Control of electron affinity in CdGeN2 (P3m1) by thickness of a film with (11-20) faces

For CdGeN2 (P3m1), the thickness of a film with (11-20) faces is sought at which the electron affinity equals 4.859 eV to within 0.010 eV. Each run uses WC in SIESTA 5.4.2. Before these calculations, all structures had been relaxed with PBEsol. Calculations are available only at 4.9, 6.6, 8.2 and 9.8 Å.

A first calculation at 4.9 Å gives 5.023 eV. Settings on only one side remain after the first run, at an extreme setting, returned a value that is too high. Running 6.6 Å next gives 4.881 eV. The value moved toward the target without reaching it. A run further on, at 9.8 Å, gives 4.786 eV. The runs at 6.6 Å and 9.8 Å lie on either side of the target. At 8.2 Å, between them, the value is 4.855 eV. The result lies within the tolerance, so the search stops here.